The aim is to find, among 12 crystals of three elements, a crystal with a mean nearest-neighbour distance of 2.340 Å, to within 0.020 Å. Each candidate is calculated in turn with PET-MAD-S 1.6 in UPET 0.3.1. For guidance, here is the mean atomic mass of each candidate, known beforehand.

```
candidate  structure  mean atomic mass (u)
TiNbGe4         F222                 71.88
Ga5In3Sb8       P3m1                104.20
Ni4SiGe        P-6m2                 55.91
InSiP            R3m                 57.96
MgGeP2          P3m1                 39.72
InAlSb2          R3m                 96.33
VAg3Se4        I-43m                 86.30
Ga2AsN            Cm                 57.09
CaSn3Te4       Pm-3m                113.33
MoSiGe        P3_212                 65.55
CdSnBi2        I-42d                162.27
MgGaCd         I-4m2                 68.81
```

For crystals of three elements, earlier results show mean atomic mass and mean nearest-neighbour distance mostly rising together: a higher mean atomic mass usually means a larger mean nearest-neighbour distance. I pick candidates accordingly.

I start with InSiP, which gives 2.420 Å. That is too high, so I turn to a crystal with a lower mean atomic mass: Ni4SiGe, at 55.91 u. It gives 2.326 Å. This crystal meets the target, which ends the search after two runs.